To find a crystal with a minimum direct gap of 4.50 eV (tolerance 0.20 eV) among 11 crystals that contain aluminium, we calculated candidates individually with HSE06 in PySCF. All calculations were performed on structures relaxed beforehand with PBE.

Known values of the mean atomic mass for all candidates are given in the following table.

```
candidate,mean atomic mass (u)
AlP (wurtzite),29.0
AlGa2As3 (P3m1),65.2
Al2AsP (P-4m2),40.0
Al3BN4 (P-43m),18.5
Al2GaSb2As (P3m1),73.7
AlCuSe2 (I-42d),62.1
Al2InAs3 (P3m1),65.6
GaAl3N4 (P-43m),25.8
Al2SbAs (P3m1),62.7
Al2SbP (P-4m2),51.7
Al3BAs2P2 (Pmm2),37.9
```

For crystals that contain aluminium, earlier results indicate that the minimum direct gap is mostly smaller where the mean atomic mass is higher. This served as a guide in the search.

1. The first candidate, Al2AsP, gives a minimum direct gap of 2.25 eV.
2. Next, Al3BN4 was chosen for its lower mean atomic mass of 18.5 u, since the previous value was too low. It yields 4.63 eV.

This crystal is therefore the one sought, and the search ended after two runs.